Finding the strain along [110] under uniaxial stress that gives Ge3Sn (P-4m2) the right transverse strain

The aim here is to find the strain along [110] under uniaxial stress at which the transverse strain of Ge3Sn (P-4m2) reaches 0.8 %, within 0.1 %. Calculations with GFN1-xTB in tblite provide the answer. Because runs can only be performed at -2.4, -1.2, +1.2 and +2.4 %, the question comes down to choosing among these settings.

At +1.2 %, the opening run comes out at -0.4 %.

So far the result is too low. Physics offers a guide here: a crystal that is stretched in one direction usually shrinks across it. Following that hint, the next run uses -2.4 % and yields 0.9 %.

The result of 0.9 % at -2.4 % lies within the tolerance, so the search stops here.